At which pressure does the linear thermal expansion coefficient at 300 K of TiSi2 (Fddd) come to 9.19 ×10⁻⁶/K, within 0.20 ×10⁻⁶/K? This is determined here with PET-OMAD-S calculations carried out in UPET. For this question, the available settings are 0, 4, 8 and 12 GPa. Runs at any setting in between cannot be made.

The initial run is made at 0 GPa and gives 10.41 ×10⁻⁶/K. With the first run at an extreme setting and its value too high, all remaining choices lay on one side. Of these, 8 GPa was taken next. Its result was 8.75 ×10⁻⁶/K.

Drawing a straight line through the last two runs places the target near 5.9 GPa. The closest setting that can be used is 4 GPa, and there the result is 9.54 ×10⁻⁶/K. Since the target of 9.19 ×10⁻⁶/K falls between the results for 4 GPa and 8 GPa, and these are neighbouring settings, no setting in between is available to try. Neither result is within the tolerance, so the search stops here. The better of the two is 4 GPa, with 9.54 ×10⁻⁶/K, and interpolating linearly gives about 5.8 GPa as the point where the target would be met.

The following table gathers the runs described above and gives them in the order in which they were done.

```
pressure (GPa)  linear thermal expansion at 300 K (×10⁻⁶/K)
0                                                     10.41
8                                                      8.75
4                                                      9.54
```